A prescribed mean nearest-neighbour distance for GaIn3N4 (P3m1) and the biaxial strain in the (10-10) plane required to reach it

The aim is to find the biaxial strain in the (10-10) plane that brings the mean nearest-neighbour distance of GaIn3N4 (P3m1) to 2.112 Å, within 0.001 Å. This is done by a sequence of calculations with PBE in Quantum ESPRESSO. The settings open to calculation are restricted to 0, +1.2, +2.4 and +3.6 %.

The first run, at +1.2 %, gives 2.105 Å. Because the current result is too low and stretching a crystal usually moves its atoms apart, the search proceeds to +2.4 %. The value found there is 2.112 Å. This is within the tolerance, and the search ends.